This search determines the pressure that brings the mean nearest-neighbour distance of MgB2 (P6/mmm) to 2.005 Å, within 0.002 Å. Calculations use PBE and are performed in CP2K 2026.2. Runs are available only at the following settings: 0, 3, 6 and 9 GPa.

At 0 GPa, the calculated value is 2.029 Å. Because pressure usually brings the atoms closer together, and the value obtained so far is too high, the search moves to 3 GPa. This run gives 2.016 Å. Assuming a linear dependence between the last two runs gives 5.5 GPa. The closest setting available, 6 GPa, yields 2.004 Å. The tolerance is met. No further runs are made.